Candidate by candidate, r2SCAN calculations in VASP test 13 tantalum-doped crystals that contain vanadium for a change in volume per atom within 0.20 % of -0.89 %. Each candidate's distance to the site's neighbours comes from earlier calculations and appears in the table below.

\begin{tabular}{lrrr}
\hline
candidate & crystal structure & defect & mean distance to neighbours (Å) \\
\hline
VC & rock salt & Ta-doped, cell of 32 atoms & 2.14 \\
V3Cr & Fm-3m & Ta-doped, cell of 32 atoms & 2.62 \\
V3B2 & P4/mbm & Ta-doped, cell of 30 atoms & 2.33 \\
Zr3VC4 & Pm-3m & Ta-doped, cell of 32 atoms & 2.31 \\
YVO4 & I4\_1/a & Ta-doped, cell of 24 atoms & 1.87 \\
V2CN & P4/mmm & Ta-doped, cell of 32 atoms & 2.12 \\
ZrV2 & cubic Laves & Ta-doped, cell of 24 atoms & 3.01 \\
Sr3V2O8 & R-3m & Ta-doped, cell of 26 atoms & 1.84 \\
VMoN2 & P-6m2 & Ta-doped, cell of 36 atoms & 2.14 \\
VB2 & P6/mmm & Ta-doped, cell of 24 atoms & 2.35 \\
HfV2 & cubic Laves & Ta-doped, cell of 24 atoms & 3.00 \\
ZrVC2 & R-3m & Ta-doped, cell of 28 atoms & 2.20 \\
TiVO4 & P-42\_1m & Ta-doped, cell of 24 atoms & 1.98 \\
\hline
\end{tabular}

Earlier results for tantalum-doped crystals that contain vanadium show that those with a larger distance to the site's neighbours mostly have a smaller change in volume per atom. This trend guides the choice of candidates. We begin with Ta-doped ZrVC2, which gives 1.72 %. That is too high, so we pick a crystal with a larger distance to the site's neighbours: Ta-doped HfV2, with 3.00 Å. It gives -0.87 %. This crystal fits the target, and the search finishes after two runs.